The task is to pick out, from 12 crystals that contain bismuth, one that has a shear modulus of 23.84 GPa within 3.00 GPa. We calculate the shear modulus for a single candidate at a time with PBEsol, run in GPAW 26.7.0. Before we start, it helps to look at what earlier calculations tell us. The following table gives the volume per atom for each candidate.

| candidate | volume per atom (Å³) |
|---|---|
| CaMg2BiAs (P3m1) | 26.12 |
| KNa2Bi (Heusler) | 30.04 |
| RbBiO3 (cubic perovskite) | 15.33 |
| Li6BiSb (Pmmn) | 17.90 |
| Rb3Bi (Fm-3m) | 44.18 |
| Mg3Bi2 (P-3m1) | 27.52 |
| Cs2AgBiBr6 (Fm-3m) | 35.08 |
| Al2In2BiP3 (Amm2) | 25.33 |
| Ba2BiPO6 (Fm-3m) | 13.49 |
| Al2InBiP2 (Cm) | 25.25 |
| PtBi (CsCl type) | 20.82 |
| Y4Bi3As (Pm-3m) | 28.68 |

To choose among the candidates, we rely on earlier results for crystals that contain bismuth. In those, a larger volume per atom has mostly been accompanied by a lower shear modulus. We begin with Ba2BiPO6, whose shear modulus comes out as 74.30 GPa. This is too high, so we next try a crystal with a larger volume per atom: KNa2Bi, whose volume per atom is 30.04 Å³. It gives 12.05 GPa. A linear estimate from the last two results gives a volume per atom of about 26.91 Å³. The closest remaining candidate is Mg3Bi2, at 27.52 Å³. The result is 14.68 GPa. Estimate by straight line: volume per atom ≈ 18.74 Å³. Next Li6BiSb (17.90 Å³): 25.03 GPa. That is close enough to 23.84 GPa, which makes this crystal the one we wanted. We needed four runs to find it.